Selecting from crystals of space group P4/mmm that contain nitrogen by net spin moment per atom

The target is a net spin moment per atom of 0.56 μB, within 0.02 μB. The candidates are 13 crystals of space group P4/mmm that contain nitrogen. Each run uses PBEsol in FLEUR on one candidate. For each candidate, the density of states near the Fermi level is already known from previous calculations. The table collects these values.

```
candidate,DOS within 0.2 eV of the Fermi level (states/eV per atom)
HfCrN2,0.3
ZrVN2,0.7
ZrCrN2,0.3
NbCrN2,0.4
CrWN2,0.6
LaVN2,1.0
ZrRuN2,0.8
TaCrN2,0.4
HfRuN2,0.8
CrMoN2,0.7
SrFeNO2,0.4
TiCrN2,0.4
TaVN2,0.7
```

The choice of candidates is guided by earlier results. For crystals of space group P4/mmm that contain nitrogen, those with a higher density of states near the Fermi level mostly have a smaller net spin moment per atom. Candidate 1 is HfCrN2, with a net spin moment per atom of 0.69 μB. The result is too high. So the search turns to a higher density of states near the Fermi level. The choice is NbCrN2, at 0.4 states/eV per atom. Its result is 0.56 μB. This value is close enough to the target. No further crystal is checked.